Target: a volume per atom of 27.8 Å³ for PbS (rock salt), within 0.1 Å³. The share of S replaced by Se is varied, and each run is calculated with PBE in GPAW 26.7.0. Calculations are available only at 0, 25, 50, 75 and 100 %.

At 50 %, the first run yields 28.6 Å³.

The value is too high. With a single run the direction is unclear, so a second run is made at 25 %. It gives 27.8 Å³. With the target of 27.8 Å³ met within tolerance, no further run is needed. The search took two runs.